### Finding the number of layers that gives SbBr3 (R-3) a chosen electron affinity

Which number of layers gives SbBr3 (R-3) an electron affinity of 3.796 eV? A deviation of up to 0.007 eV is accepted. The electron affinity is calculated with r2SCAN+D3(BJ) in VASP. Runs are possible only at 1, 2, 3 and 4 layers.

The first run, at 4 layers, gives 3.927 eV. The result is too high, and the first run sat at the edge of the range. So only one direction is left. Running 3 layers gives 3.911 eV. That is closer, yet still short of the target. So we continue to 2 layers and get 3.857 eV. The step helped but fell short. Continuing to 1 layer gives 3.792 eV. The target is 3.796 eV, and this result lies within the tolerance. We stop here.